## Finding the strain along [001] under uniaxial stress at which NiPd2IrGe2 (P-4m2) reaches a given density

Question: which strain along [001] under uniaxial stress gives NiPd2IrGe2 (P-4m2) a density of 11.338 g/cm³, to within 0.004 g/cm³? Runs with VASP at the PBE level settle it. Runs are available only at -1.6, -0.8, 0, +0.8 and +1.6 %.

First result: 11.321 g/cm³, at -0.8 %.

With the value too low and given that stretching a crystal usually lowers its density, the search continues at -1.6 %: 11.339 g/cm³. The result is within tolerance, which ends the search after two runs.